For Dy2NiIr (Heusler), we search for the strain along [001] under uniaxial stress that brings the volume per atom to 19.72 Å³ within 0.01 Å³. Each run is a PET-OMat-S calculation in UPET. The choice is limited to 0, +0.5, +1 and +1.5 %. Runs at other settings are not possible.

A first run at 0 % yields 19.66 Å³.
The result so far is too low, and stretching a crystal usually gives it more volume. On that basis the search continues with +0.5 %, which returns 19.69 Å³.
A linear estimate from the last two runs puts the target near +1.00 %. We run at +1 %, the closest setting available, and get 19.72 Å³.
The result lies within the tolerance, which completes the search after three runs.